At what biaxial strain in the (0001) plane does the mean nearest-neighbour distance of LuGa2InO6 (P-3m1) come to 2.0041 Å, within 0.0005 Å? Calculations with PET-OMat-S in UPET answer this. Results are available solely for -3, -2, -1 and 0 %.

Initially, at -1 %, the value is 2.0138 Å. The value so far is too high. Since stretching a crystal usually moves its atoms apart, the next run uses -3 %, which gives 2.0041 Å. The target of 2.0041 Å is thus met within the tolerance.